**Matching a required effective electron mass within a set of crystals that contain tellurium**

Using TASK in VASP, the effective electron mass is calculated for one candidate after another, in order to find which of 8 crystals that contain tellurium reaches 0.30 mₑ within 0.01 mₑ. The structures entering these calculations were taken from an earlier relaxation with PBEsol. The minimum direct gap of each candidate is known from earlier calculations and is listed below.

```
candidate           minimum direct gap (eV)
Tl2HgSiTe4 (I-42m)                     1.28
LiGaHg2Te4 (I-4)                       1.35
Zn5Te2Se2S (R3m)                       1.84
CaGaInTe4 (I-4)                        1.62
GaInCdTe4 (I-4)                        1.97
GaAgHg2Te4 (I-4)                       0.38
GaCuHg2Te4 (I-4)                       0.37
Cd5Te2Se2S (R3m)                       1.39
```

The choice is guided by earlier results for crystals that contain tellurium: where the minimum direct gap is larger, the effective electron mass is mostly larger as well. The first crystal calculated is GaInCdTe4, with a result of 0.44 mₑ. The result lies above the target. The next choice is therefore LiGaHg2Te4, whose minimum direct gap of 1.35 eV is smaller. Its result is 0.14 mₑ. A straight line through the last two results puts the target at a minimum direct gap of about 1.68 eV. Of the crystals left, CaGaInTe4 comes nearest, with 1.62 eV. It gives 0.30 mₑ. This lies within the tolerance, and the crystal is accordingly the one sought.